### LaYScAlO6 (R3): finding the biaxial strain in the (0001) plane that gives the wanted density

Goal for LaYScAlO6 (R3): find the biaxial strain in the (0001) plane that gives a density of 5.70 g/cm³, to within 0.01 g/cm³. Runs are done in VASP 6.6.1 at the PBEsol level. Runs can be done only at -0.8, 0, +0.8 and +1.6 %.

At 0 % the result is 5.65 g/cm³. So far the value is too low. Known from physics: stretching a crystal usually lowers its density. Next run uses −0.8 % and gives 5.71 g/cm³. This meets the target of 5.70 g/cm³. Search ends.